**Searching crystals that contain oxygen for a wanted minimum direct gap**

The question here is which of 13 crystals that contain oxygen reaches a minimum direct gap of 2.54 eV, give or take 0.20 eV. We calculated the minimum direct gap one candidate at a time, using HSE06@PBE in GPAW. All crystal structures come from an earlier relaxation with r2SCAN+D3(BJ).

The known mean atomic mass values of the candidates are these:

<table>
<tr><th>candidate</th><th>structure</th><th>mean atomic mass (u)</th></tr>
<tr><td>H2SeO4</td><td>P2_12_12_1</td><td>20.71</td></tr>
<tr><td>H2O</td><td>C222_1</td><td>6.00</td></tr>
<tr><td>Na2Bi2SO3</td><td>Imm2</td><td>68.00</td></tr>
<tr><td>ZnSnO2</td><td>P4/nmm</td><td>54.02</td></tr>
<tr><td>Bi2IClO2</td><td>Pmn2_1</td><td>102.05</td></tr>
<tr><td>MgGeO3</td><td>P4mm</td><td>28.99</td></tr>
<tr><td>TeSeO6</td><td>C2</td><td>37.82</td></tr>
<tr><td>RuO4</td><td>P-43n</td><td>33.01</td></tr>
<tr><td>BiBrO</td><td>P4/nmm</td><td>101.63</td></tr>
<tr><td>MgSn3O4</td><td>Pmm2</td><td>55.55</td></tr>
<tr><td>MgSnO2</td><td>Imma</td><td>43.75</td></tr>
<tr><td>ZnH2O2</td><td>P-3m1</td><td>19.88</td></tr>
<tr><td>H2O</td><td>Cmc2_1</td><td>6.00</td></tr>
</table>

Earlier results for crystals that contain oxygen show that those with a higher mean atomic mass mostly have a smaller minimum direct gap. We used this to guide which candidate to try.

For ZnSnO2, our first candidate, we get a minimum direct gap of 2.01 eV. This is lower than we want, so we went to MgSnO2, whose mean atomic mass of 43.75 u is lower. We get 2.61 eV. So this is the crystal we were looking for.